At which pressure does the mean nearest-neighbour distance of Al4CoNi3 (P4/mmm) reach 2.453 Å, within 0.001 Å? Calculations with PBEsol in VASP 6.6.1 answer this. The available settings are limited to 0, 1.5, 3 and 6 GPa.

The search starts at 1.5 GPa, with a result of 2.460 Å. So far the result is too high, and because pressure usually brings the atoms closer together, the search moves to 3 GPa: 2.453 Å. That is close enough to the target, so the search stops here.